We want the strain along [111] under uniaxial stress at which the transverse strain of SrTiO3 (cubic perovskite) comes to 0.3 %, give or take 0.1 %, and we are finding it with PBEsol in VASP. Runs are only possible at -2.4, -1.2, +1.2 and +2.4 %.

We started at +2.4 % and got −0.6 %.

So far the result is too low. Since a crystal that is stretched in one direction usually shrinks across it, we moved to +1.2 % next, and that gave −0.3 %.

The linear estimate from the two most recent runs is about −1.2 %, so we went to the nearest available setting, −1.2 %. That gives 0.3 %.

This is close enough to the target of 0.3 %, and we stop after three runs.